## Transverse speed of sound as a selection criterion for crystals of space group R3m

Among 12 crystals of space group R3m we look for a crystal whose transverse speed of sound is 2.956 km/s to within 0.060 km/s. Each candidate is calculated separately with PET-OMAD-S, using UPET 0.3.1. The mean nearest-neighbour distance of each candidate is known from earlier calculations and is listed below.

```
candidate    mean nearest-neighbour distance (Å)
ScCdPS                                    2.4813
Ga7Sb6As                                  2.6010
AlBSbN                                    1.8375
AlInAs2                                   2.5010
ZnInPTe                                   2.4601
Ti3Ta2Nb2N7                               2.1363
InCdPS                                    2.5238
Zn4Te2SeS                                 2.4574
Si7PbC8                                   1.9013
ZrSiC2                                    1.9718
CdGeN2                                    1.9221
Si3Ge11                                   2.4186
```

For crystals of space group R3m, earlier results suggest that a larger mean nearest-neighbour distance usually comes with a lower transverse speed of sound, so the choice follows that trend. The search begins with InCdPS, and the result is 2.271 km/s. A candidate with a smaller mean nearest-neighbour distance should bring the value up. The next one is Si3Ge11, whose mean nearest-neighbour distance is 2.4186 Å, and it gives 2.983 km/s. This matches the target of 2.956 km/s within the tolerance. The crystal sought has been found.